Using MACE-MPA-0 in MACE, we calculate the change in volume per atom of candidates from a set of 11 cobalt-doped crystals that contain platinum, one at a time, until one lies within 0.1 % of 0.6 %. We start from the distance to the site's neighbours of each candidate, which earlier calculations provide. The table shows the values.

```
candidate,crystal structure,defect,mean distance to neighbours (Å)
FeNiPt2,P4/mmm,"Co-doped, cell of 32 atoms",2.689
FeNi6Pt,Fm-3m,"Co-doped, cell of 32 atoms",2.492
AlCu3Pt4,I4/mmm,"Co-doped, cell of 32 atoms",2.667
PtP2,Pa-3,"Co-doped, cell of 24 atoms",2.290
Ga2Pt,antifluorite,"Co-doped, cell of 24 atoms",2.457
MnFeNi5Pt,Immm,"Co-doped, cell of 32 atoms",2.509
Na2Pt,Cmcm,"Co-doped, +1.5% biaxial strain in the (10-10) plane, cell of 24 atoms",3.201
Al4NiPt3,R3,"Co-doped, cell of 32 atoms",2.557
NiPtSi2,Pmc2_1,"Co-doped, cell of 32 atoms",2.530
TiPt,Pmma,"Co-doped, cell of 32 atoms",2.746
Al2CuPt2,P3m1,"Co-doped, cell of 30 atoms",2.576
```

Among cobalt-doped crystals that contain platinum, a larger distance to the site's neighbours mostly goes with a larger change in volume per atom, according to earlier results. That helps us decide which candidate to try. Our first candidate, Co-doped MnFeNi5Pt, gives a change in volume per atom of −1.6 %. Since the result is too low, the next candidate should have a larger distance to the site's neighbours. We take Co-doped Na2Pt (3.201 Å) and get 0.6 %. With this result, the crystal we were after has been found.